Which of 14 crystals of two elements reaches a minimum direct gap of 6.40 eV, within 0.20 eV? To answer this, the minimum direct gap is computed with r2SCAN in VASP for one candidate at a time. Before these calculations, the crystal structures had been relaxed with a different method, PBE. For all candidates the mean atomic mass is known in advance, as the following table shows.

| candidate | structure | mean atomic mass (u) |
|---|---|---|
| Si5Ge3 | Pm | 45 |
| Ca2Sn | Pnma | 66 |
| CO2 | P6_222 | 15 |
| InP | zinc blende | 73 |
| SiO2 | P6_222 | 20 |
| Y2O3 | P-3m1 | 45 |
| SiO2 | Fd-3m | 20 |
| TiO2 | Pnma | 27 |
| Al2O3 | Ia-3 | 20 |
| CO2 | C2/c | 15 |
| HfO2 | P2_1/c | 70 |
| SnO2 | I4/m | 50 |
| ZrO2 | P4_2/mnm | 41 |
| Ta2O5 | C2/c | 63 |

The choice is guided by earlier results for crystals of two elements, where the minimum direct gap is mostly smaller when the mean atomic mass is higher.

The search starts with InP, and the calculation gives 0.88 eV.

The result falls short of the target, so the search moves to SiO2 (P6_222), whose mean atomic mass of 20 u is lower. It gives 6.33 eV.

This crystal is therefore the one the search was looking for, and the search ends after two runs.